Question: at which pressure does the lattice parameter a of ScN (rock salt) reach 4.4867 Å, within 0.0020 Å? The answer is obtained from PBE calculations in SIESTA. Calculations are available only at 0, 2, 4 and 6 GPa.

Run 1: 0 GPa, result 4.5150 Å.
It is known that pressure usually shortens the lattice parameters. As the value so far is too high, the search continued with 2 GPa. The result was 4.5002 Å.
A straight line through the last two results puts the target near 3.8 GPa. At 4 GPa, the nearest setting available, the value is 4.4864 Å.
The deviation from the target 4.4867 Å is within the tolerance, so the search stops here.